## A search among crystals of space group Cm for a given effective hole mass

We ask which of 13 crystals of space group Cm has an effective hole mass of 0.490 mₑ, within 0.100 mₑ, and calculate the effective hole mass one candidate at a time with LDA in SIESTA. Before these calculations, we relax the crystal structures with r2SCAN.

From earlier calculations, the band gap of each candidate is known:

```
candidate   band gap (eV)
Zn6Se5S             1.386
Al2B3P2N3           0.773
Si3Ge11             0.355
Al2Ga2SiO8          3.336
Zn2SeS              1.668
Sc2Al3BN6           2.759
Sc3InO6             3.356
MgZnCd4Te6          0.777
Mg2SeS              2.791
AlGa6InN8           1.696
Ge8Te5Se3           0.309
Y2In3BN6            0.635
MgCd4Te4S           0.761
```

The search draws on earlier results for crystals of space group Cm, in which the effective hole mass is mostly larger where the band gap is larger.

For MgZnCd4Te6, the first candidate, we obtain an effective hole mass of 0.171 mₑ. The value falls short, so we move to Zn6Se5S, with a larger band gap of 1.386 eV. It returns 0.296 mₑ. The result falls short of the target. We therefore pick Zn2SeS, whose band gap is larger at 1.668 eV, and obtain 0.369 mₑ. Since the value lies below the target, we choose a larger band gap and calculate AlGa6InN8 (1.696 eV), which gives 0.520 mₑ. This crystal is the one the search looks for, so it ends here.